# Tuning the density of IrRuO4 (Cmmm) by biaxial strain in the (100) plane

To find the biaxial strain in the (100) plane at which IrRuO4 (Cmmm) has a density of 9.06 g/cm³ within 0.01 g/cm³, runs at several settings are calculated with MACE-MPA-0 in MACE. Calculations are available only at -2.25, -1.5, -0.75 and 0 %.

At 0 %, the first calculation gives 8.97 g/cm³.

The value found up to this point is too low. Stretching a crystal usually lowers its density, so the search moves to -0.75 %, where the result is 9.05 g/cm³.

The target is reached within the tolerance, and the search finishes here.